For BiBrO (Pnma), the biaxial strain in the (001) plane is to be found at which the electronic permittivity comes to 5.642, with a tolerance of 0.008. The runs are done with r2SCAN in the unnamed code. Runs may be carried out at 0, +0.75, +1.5 and +2.25 %, and at no other settings.

At 0 %, a value of 5.745 is found in the first run.

Too high a value was returned by the first run, made at an extreme setting. This left settings on a single side, of which +0.75 % was taken next. It gave 5.697.

From a straight line through the last two results, the target is expected near +1.61 %. The run is made at +1.5 % and gives 5.646.

With this, the target of 5.642 is met within the tolerance, and the search is ended.